**Biaxial strain in the (0001) plane as a means of setting the strain normal to the plane of GaP (R-3m)**

At which biaxial strain in the (0001) plane does the strain normal to the plane of GaP (R-3m) reach 0.48 %, within 0.05 %? This was determined by PBEsol calculations in VASP. Calculations are available only at -1.5, -0.75, +0.75 and +1.5 %.

The value obtained at +0.75 %, the starting point, is −0.24 %.

So far the value is too low. It is known that a crystal that is stretched in a plane usually gets thinner across it. The search therefore continues with −1.5 %, and the result is 0.51 %. The result is within the tolerance, so no further runs are needed. The search required two runs in total.